The density should be 8.732 g/cm³, within 0.200 g/cm³. Candidates: 11 crystals of space group P4/mmm that contain oxygen, calculated in turn with r2SCAN in VASP.

The table lists the mean atomic mass, known beforehand, for each candidate.

```json
[
  {"candidate": "LuMgNO", "mean atomic mass (u)": 57},
  {"candidate": "BaSr2Ge3O9", "mean atomic mass (u)": 45},
  {"candidate": "Hf2NbPb3O9", "mean atomic mass (u)": 81},
  {"candidate": "TaFePb2O6", "mean atomic mass (u)": 75},
  {"candidate": "Sr2MgTeO6", "mean atomic mass (u)": 42},
  {"candidate": "LiAgO", "mean atomic mass (u)": 44},
  {"candidate": "BaHfSnPbO6", "mean atomic mass (u)": 74},
  {"candidate": "InHgO", "mean atomic mass (u)": 110},
  {"candidate": "Na2TaNbO6", "mean atomic mass (u)": 42},
  {"candidate": "ZrTiSn2O6", "mean atomic mass (u)": 47},
  {"candidate": "Ti2SnPb3O9", "mean atomic mass (u)": 65}
]
```

Among crystals of space group P4/mmm that contain oxygen, a higher mean atomic mass has mostly gone with a higher density in earlier results. The search uses this to pick candidates. The search starts at Sr2MgTeO6, which gives a density of 5.436 g/cm³. Too low, so a crystal with a higher mean atomic mass is next: Hf2NbPb3O9 (mean atomic mass 81 u). It gives 9.760 g/cm³. From the last two results on a straight line, the target lies at about 72 u in mean atomic mass. The run on BaHfSnPbO6 (74 u) gives 8.726 g/cm³. This crystal meets the target within the tolerance. The search stops here.